Calculations with TPSS in VASP are used to identify, among 14 crystals of three elements, a crystal with a mean nearest-neighbour distance of 2.2083 Å, within 0.0300 Å. Candidates are taken one at a time. The following table gives the known mean atomic mass of every candidate.

```
candidate         structure  mean atomic mass (u)
CaZrAs2                R-3m                  70.3
AlGa5N6                  R3                  38.3
ZnGeO3                  R3c                  37.2
Zn4TeSe3              P-43m                  78.3
Ga4CO4               Cmc2_1                  39.4
TiAlAu             P6_3/mmc                  90.6
TaNb2Mo3             P4/mmm                 109.1
Al5Ni4Cu               P4/m                  43.3
ZnCd5Se6                 R3                  91.8
NbPbO3     cubic perovskite                  69.6
TiMoGe                 P3m1                  72.1
CaZrO3     cubic perovskite                  35.9
In4CO4               Cmc2_1                  59.5
HgZnTe2                P3m1                 130.3
```

For crystals of three elements, a higher mean atomic mass has in earlier results usually been accompanied by a larger mean nearest-neighbour distance. The next candidate was selected accordingly.

HgZnTe2 is calculated first and gives 2.7244 Å. The value exceeds the target. The next candidate therefore has a lower mean atomic mass: ZnCd5Se6, at 91.8 u, which gives 2.5936 Å. To lower the result, a candidate with a lower mean atomic mass is selected: In4CO4 (59.5 u), giving 2.1077 Å. A straight line through the last two results puts the target at a mean atomic mass of about 66.2 u. Of the remaining candidates, NbPbO3 comes nearest, with 69.6 u, and gives 2.2026 Å. As the result lies within the tolerance, the search ended with this crystal.